## Finding a crystal with a chosen minimum direct gap among crystals that contain silicon

Calculations with PBEsol in GPAW are used to find which of 10 crystals that contain silicon reaches a minimum direct gap of 6.730 eV, within 0.200 eV. We go through the candidates one by one. The crystal structures were relaxed beforehand with r2SCAN, a different method from the one used for these values. Each candidate comes with a known mean atomic mass, as listed here.

```
candidate,structure,mean atomic mass (u)
HfTiSi2S8,I-4m2,45
Ti3Si5C8,P-4,24
SiO2,Fd-3m,20
Si5Ge7,R3,54
TiSi2GeO8,Pm,25
SiO2,Ama2,20
SnSiO4,Pc,35
SiGe,Ama2,50
SnSiO4,Ima2,35
BeAl2SiP4,I-42m,27
```

In earlier results for crystals that contain silicon, crystals with a higher mean atomic mass mostly show a smaller minimum direct gap. The choice of candidate follows this trend. We begin with HfTiSi2S8. Its minimum direct gap comes out as 0.965 eV. That is too low, so next we pick a crystal with a lower mean atomic mass: SiO2 (Fd-3m), at 20 u. It gives 6.618 eV. That is close enough to 6.730 eV, and the search ends with this crystal.